For Sr2ScReO6 (Fm-3m), we look for the biaxial strain in the (001) plane giving a mean nearest-neighbour distance of 2.135 Å, accepting results within 0.001 Å. The calculations use PBEsol in VASP 6.6.1. No intermediate settings are available, as runs are limited to 0, +0.75, +1.5 and +2.25 %.

The search begins with a run at 0 %. The result is 2.132 Å. At this point the result is too low. It is known that stretching a crystal usually moves its atoms apart, so the search moves to +1.5 %, obtaining 2.138 Å.

A linear estimate from the last two results puts the target at roughly +0.75 %, so the next run is at +0.75 %. It gives 2.135 Å. This meets the target of 2.135 Å within the tolerance, which concludes the search.